Task: find the biaxial strain in the (001) plane at which the mean nearest-neighbour distance of Zr3HfO8 (P-4m2) reaches 2.091 Å, within 0.001 Å. Calculations use SevenNet-0 in SevenNet. The run grid is fixed at -1.5, -0.75, 0, +0.75 and +1.5 %. Points between these settings cannot be run.

First run, at 0 %: 2.087 Å. The last result was too low. The next step follows because stretching a crystal usually moves its atoms apart. It is +0.75 %, which gives 2.094 Å. The search ends without a match. 0 % and +0.75 % are neighbours, and their results bracket 2.091 Å. Both miss the tolerance. The closest is +0.75 % at 2.094 Å. Linear interpolation puts the target near +0.43 %.